**Selecting from crystals of space group Pmn2_1 by minimum direct gap**

The question is which of 10 crystals of space group Pmn2_1 comes within 0.1 eV of a minimum direct gap of 2.1 eV. Calculations with PBE in VASP check one candidate at a time.

The mean nearest-neighbour distance of each candidate is known from earlier calculations and appears below.

| candidate | mean nearest-neighbour distance (Å) |
|---|---|
| Cd2SeS | 2.5975 |
| OsTeSe | 2.5573 |
| CdPbSe2 | 2.7673 |
| Cs2InAuBr6 | 2.8494 |
| YHO2 | 1.4845 |
| CdZnS2 | 2.4080 |
| MgAg2SiS4 | 2.2817 |
| CdSO4 | 1.6218 |
| TaNbSe5 | 2.3972 |
| Sc2TiPbO6 | 2.0496 |

For crystals of space group Pmn2_1, earlier results link a larger mean nearest-neighbour distance to a smaller minimum direct gap in most cases. The search uses this to pick candidates.

The candidate CdZnS2 goes first and gives 1.4 eV. The result falls short of the target. We move to a smaller mean nearest-neighbour distance and pick MgAg2SiS4 (2.2817 Å), which gives 1.6 eV. The linear estimate from the last two results is a mean nearest-neighbour distance of about 1.9659 Å. The nearest remaining candidate is Sc2TiPbO6, at 2.0496 Å, which gives 2.3 eV. After three runs, no candidate remains in the expected range. Judging by the results and the rule behind the search, the wanted crystal should have a mean nearest-neighbour distance between 2.0496 Å and 2.2817 Å. No untried crystal lies there. The closest result comes from Sc2TiPbO6, with 2.3 eV.